The question is at which biaxial strain in the (001) plane the Fermi velocity of CdAg2 (I4/mmm) reaches 13.799 ×10⁵ m/s, within 0.030 ×10⁵ m/s. Calculations with vdW-DF-cx in SIESTA answer it. The calculations cover only the settings -1.5, -0.75, 0 and +0.75 %.

The first setting is 0 %. It gives 13.602 ×10⁵ m/s. The result is too low, but one run cannot show which way to move. A second run at −0.75 % gives 13.428 ×10⁵ m/s. A straight line through the last two points crosses the target at about +0.85 %. The run at +0.75 %, the nearest setting, gives 13.788 ×10⁵ m/s. The result is close enough to the target. The search took three runs.